# Finding the thickness of a film with (110) faces that gives SnSeS (Imma) a chosen minimum direct gap

For SnSeS (Imma), we look for the thickness of a film with (110) faces that gives a minimum direct gap of 1.502 eV within 0.040 eV. The minimum direct gap is calculated with HSE06@PBE, using GPAW 26.7.0. Before these calculations, the structures had been relaxed with PBEsol, which is a different method. Only the following settings can be used in a run: 5.3, 8, 10.6 and 13.3 Å.

Starting at 13.3 Å, the calculation gives 1.214 eV. The result of the first run, made at the edge of the range of settings, was below the target. This leaves settings on one side only. Of these, 10.6 Å is run next, with the result 1.312 eV.

The result moved toward the target but did not reach it. So we go further, to 8 Å, and get 1.487 eV. This is within the tolerance, so the search ends.

The following table summarizes every run above, listed in the sequence in which it was done.

```json
[
  {"thickness (Å)": 13.3, "minimum direct gap (eV)": 1.214},
  {"thickness (Å)": 10.6, "minimum direct gap (eV)": 1.312},
  {"thickness (Å)": 8, "minimum direct gap (eV)": 1.487}
]
```